For Y2Sc3AlN6 (C2/m), the pressure is varied until the volume per atom reaches 11.84 Å³ within 0.04 Å³. All runs use PBE in the unnamed plane-wave code. Calculations can be performed at 0, 5, 10 and 15 GPa only.

At 0 GPa, the first run yields 12.14 Å³.

The result is too high, and because pressure lowers the volume per atom, the search moves to 5 GPa. This run gives 11.83 Å³. That lies within the tolerance, which ends the search.